PBEsol calculations in the unnamed plane-wave code are run on 11 crystals that contain hafnium, one at a time, until one shows a product of resistivity and mean free path of 22.87 ×10⁻¹⁶ Ω m² within 0.70 ×10⁻¹⁶ Ω m². The table lists the Fermi velocity of each candidate, taken from earlier calculations.

```
candidate  structure  mean Fermi velocity (×10⁵ m/s)
HfTiN2         P-6m2                           5.128
HfAl3         I4/mmm                           6.421
HfWN            P3m1                           6.468
HfTiN2          R-3m                           6.660
HfVB2         P4/mmm                           6.171
HfRu2Ge       P4/mmm                           2.683
ZrHfAsC       P4/mmm                           7.315
HfS        NiAs type                           5.058
ZrHfSiGe      P4/mmm                           4.070
HfAu2         I4/mmm                           3.018
ZrHf2N          Cmmm                           3.926
```

Earlier results for crystals that contain hafnium show that those with a higher Fermi velocity mostly have a smaller product of resistivity and mean free path. This guides the choice.

The first calculation, for HfVB2, gives a product of resistivity and mean free path of 9.25 ×10⁻¹⁶ Ω m². This is too low, so the next candidate has a lower Fermi velocity: ZrHf2N, at 3.926 ×10⁵ m/s. It gives 18.27 ×10⁻¹⁶ Ω m². The last two results, joined by a straight line, point to a Fermi velocity of roughly 2.781 ×10⁵ m/s. Among those left, HfRu2Ge is closest at 2.683 ×10⁵ m/s, and its result is 26.82 ×10⁻¹⁶ Ω m². By a linear estimate, the target corresponds to a Fermi velocity of about 3.257 ×10⁵ m/s. The next candidate is HfAu2, nearest at 3.018 ×10⁵ m/s, which gives 22.55 ×10⁻¹⁶ Ω m². With this result, the crystal fits the target of 22.87 ×10⁻¹⁶ Ω m², and no further candidates are needed. The search took four runs.